# Finding the biaxial strain in the (001) plane that gives NiO2 (Fd-3m) a set volume per atom

For NiO2 (Fd-3m), the biaxial strain in the (001) plane that gives a volume per atom of 10.34 Å³, within 0.01 Å³, is sought with MACE-MPA-0 calculations in MACE 0.3.16. Runs can be made at -3, -2, -1 and 0 % and at no other settings.

The search starts at -3 % and gets 10.17 Å³. It is known that stretching a crystal usually gives it more volume. With the current value too low, the next setting is -1 %, giving 10.34 Å³. That is close enough to 10.34 Å³, within tolerance, so no further run is made.